### Search for a target band gap among crystals of three elements

The band gap of 15 crystals of three elements is calculated one candidate at a time, with rev-vdW-DF2+U in VASP 6.6.1, until one comes within 0.100 eV of 1.359 eV. These calculations used structures relaxed in advance with PBEsol.

The following table gives the known mean atomic mass of every candidate.

```json
[
  {"candidate": "Hf2TiO6", "structure": "C222", "mean atomic mass (u)": 56},
  {"candidate": "CsNiCl3", "structure": "P6_3/mmc", "mean atomic mass (u)": 60},
  {"candidate": "MgCdSe2", "structure": "P3m1", "mean atomic mass (u)": 74},
  {"candidate": "MgZnSe2", "structure": "Cm", "mean atomic mass (u)": 62},
  {"candidate": "ZrMnO3", "structure": "R-3", "mean atomic mass (u)": 39},
  {"candidate": "MnCdSe2", "structure": "Cm", "mean atomic mass (u)": 81},
  {"candidate": "BaReO3", "structure": "P6_3/mmc", "mean atomic mass (u)": 74},
  {"candidate": "CdCoSe2", "structure": "Cm", "mean atomic mass (u)": 82},
  {"candidate": "TiIrO4", "structure": "Cmmm", "mean atomic mass (u)": 51},
  {"candidate": "BaMnO3", "structure": "P6_3/mmc", "mean atomic mass (u)": 48},
  {"candidate": "Hf3TiO8", "structure": "I-42m", "mean atomic mass (u)": 59},
  {"candidate": "TiMnO3", "structure": "R-3", "mean atomic mass (u)": 30},
  {"candidate": "ZnCdSe2", "structure": "P3m1", "mean atomic mass (u)": 84},
  {"candidate": "CsCuCl3", "structure": "P6_3/mmc", "mean atomic mass (u)": 61},
  {"candidate": "K2MnF4", "structure": "I4/mmm", "mean atomic mass (u)": 30}
]
```

Previous results for crystals of three elements show mean atomic mass and band gap varying in opposite directions in most cases, those with a higher mean atomic mass having a smaller band gap. This was used to direct the search.

CsNiCl3 is calculated first and gives 3.030 eV.

The value exceeds the target. The next candidate therefore has a higher mean atomic mass: MnCdSe2, at 81 u, which gives 1.292 eV.

MnCdSe2 meets the target with 1.292 eV, after two runs.